### Finding the pressure at which Pd (fcc) reaches a target density of states near the Fermi level

Here the task is to find which pressure gives Pd (fcc) a density of states near the Fermi level of 2.126 states/eV per atom, within 0.004 states/eV per atom, and PBEsol calculations in ABINIT do the work. What we have to work with is a fixed set of settings, namely 0, 2.5, 5 and 7.5 GPa.

We start at 5 GPa, which gives 2.069 states/eV per atom. We're too low, and we need a second point to see the trend, so we run at 7.5 GPa. The result is 2.041 states/eV per atom. Drawing a straight line through the last two points puts the target near −0.1 GPa, so we go to 0 GPa, the closest available setting, and get 2.126 states/eV per atom. That result is within the tolerance, and the search ends.